To identify which of 14 crystals of space group I4/mmm has a volume per atom of 15.161 Å³ within 0.400 Å³, we calculate the candidates one at a time with LDA in GPAW 26.7.0. For every candidate, the mean atomic mass is already known and appears in the following table.

```
candidate   mean atomic mass (u)
CuAuSn                       126
Zr2N2O                        45
LaNi2Si2                      62
SrAl2Ag2                      71
Ti2Ag                         68
Ca2GeO4                       31
CaCo2Ge2                      61
ScAu2                        146
CeRu2Si2                      80
NiCu3                         62
Hf2N2O                        80
SnPb2TeSe2                   136
Al2Cu                         39
Ti2N2O                        28
```

Among crystals of space group I4/mmm, a higher mean atomic mass mostly goes with a larger volume per atom in earlier results. We use this trend to choose the next candidate.

A first calculation for SrAl2Ag2 gives 20.984 Å³. Being above the target, this points to a crystal with a lower mean atomic mass, and Ti2N2O, at 28 u, yields 13.661 Å³. The last two results place the target at a mean atomic mass of about 37 u on a straight line. Nearest among the remaining crystals is Al2Cu (39 u), which gave 13.868 Å³. Since the result is too low, the next candidate has a higher mean atomic mass. For CaCo2Ge2 (61 u), we obtain 15.222 Å³. This crystal meets the requirement, and no further candidates need checking.